Which of 13 crystals of space group Pmm2 that contain phosphorus has an effective hole mass of 0.36 mₑ, within 0.04 mₑ? We calculate the effective hole mass one candidate at a time with r2SCAN in VASP. Earlier work has given us the minimum direct gap for all candidates, shown in the following table.

| candidate | minimum direct gap (eV) |
|---|---|
| AlGa3SbP3 | 1.069 |
| Al4SbAsP2 | 1.016 |
| AlIn5As4P2 | 0.676 |
| GaInAsP | 0.716 |
| Al3InAs2P2 | 1.707 |
| In3AsP2 | 0.664 |
| In3As2P | 0.350 |
| BaCaPI | 1.335 |
| SrPbPBr | 1.384 |
| AlGa3P4 | 1.921 |
| B4SbAsP2 | 0.946 |
| In3BAs2P2 | 0.297 |
| In4AsP3 | 0.754 |

Earlier results give us a hint for crystals of space group Pmm2 that contain phosphorus. Those whose minimum direct gap is larger mostly have an effective hole mass that is larger, so we pick candidates with that in mind.

First up is BaCaPI. Its effective hole mass is 1.21 mₑ. Too high. We move to In3BAs2P2, whose minimum direct gap is smaller at 0.297 eV, and get 0.08 mₑ. The last two results, joined by a straight line, call for a minimum direct gap of about 0.554 eV. We take In3AsP2, the nearest remaining match at 0.664 eV, and get 0.13 mₑ. With the result below the target, the next choice is Al4SbAsP2, which has a larger minimum direct gap of 1.016 eV. Its result is 0.37 mₑ. That lies close enough to 0.36 mₑ, so this is the crystal the search was meant to find.